Using VASP with PBEsol, we vary the pressure for Ru (hcp) until its longitudinal speed of sound comes to 7.35 km/s, within 0.02 km/s. Runs are possible only at 0, 3, 6 and 9 GPa, so the answer is limited to these settings.

The first run, at 0 GPa, gives 7.11 km/s. Run one was made at the edge of the available settings. Its value was too low, which leaves settings on one side only. Setting 3 GPa comes next and gives 7.20 km/s.

A linear estimate from the last two runs puts the target near 8.0 GPa. We run at 9 GPa, the closest available setting, and obtain 7.38 km/s. With the target bracketed by 3 GPa and 9 GPa, we choose 6 GPa in between and obtain 7.29 km/s. The search ends without a match. Settings 6 GPa and 9 GPa are neighbours, and their results enclose 7.35 km/s, yet both fall outside the tolerance. Closest is 9 GPa at 7.38 km/s. Linear interpolation puts the target near 8.0 GPa.